This section seeks, among 11 crystals that contain vanadium, a crystal whose density equals 13.700 g/cm³ to within 0.100 g/cm³, with each candidate calculated in turn using PET-MAD-S 1.6 as implemented in UPET.

The mean atomic mass of each candidate is already known and is listed in the table below.

```
candidate  structure  mean atomic mass (u)
V3GeTe5Se       Fmm2                  94.2
VTlC2            R3m                  69.8
ZrTi2VC4        Pmmm                  35.7
V3WN4          P-3m1                  49.1
VPdPt           Pmmm                 117.5
VMoC           I-4m2                  53.0
HfVMoSi6          P2                  54.9
V2N         I4_1/amd                  38.6
VN         NiAs type                  32.5
Nb2V2CN3        Cmmm                  42.7
TiTaVSi6          P2                  49.8
```

Among crystals that contain vanadium, a higher mean atomic mass has mostly gone together with a higher density in earlier results, which provides a guide for the search.

The search opens with V3WN4, for which the density comes to 9.100 g/cm³.

Since this is too low, a crystal with a higher mean atomic mass is taken next: V3GeTe5Se, with a mean atomic mass of 94.2 u, which gives 7.436 g/cm³.

Against the rule of thumb, V3GeTe5Se takes the value further from the target, so the mean atomic mass evidently does not decide the outcome on its own. The search goes on from here. Because the value is below the target, VPdPt is tried next, since its mean atomic mass of 117.5 u is higher. It returns 13.701 g/cm³.

This crystal thus meets the target of 13.700 g/cm³, which concludes the search.